Which of 8 crystals of space group I-4m2 has a density of 2.02 g/cm³, within 0.10 g/cm³? The density is calculated with PBE in VASP, one candidate at a time. For every candidate, the mean atomic mass is known in advance, as the table shows.

```
candidate  mean atomic mass (u)
Al2Ga3P5                  41.80
WGe                      128.24
Ga3AsN2                   52.02
GeSn2P2                   74.40
Ga2BAs3                   62.50
B3AsN2                    22.56
Na4IN                     38.81
Al3AsN2                   30.65
```

Earlier results for crystals of space group I-4m2 show that those with a higher mean atomic mass mostly have a higher density, which helps guide the choice.

We start with GeSn2P2. Its density comes out at 5.32 g/cm³. Too high, so the next pick has a lower mean atomic mass. That is Na4IN, at 38.81 u, and it comes out at 1.96 g/cm³. This crystal fits the target, and the search ends here.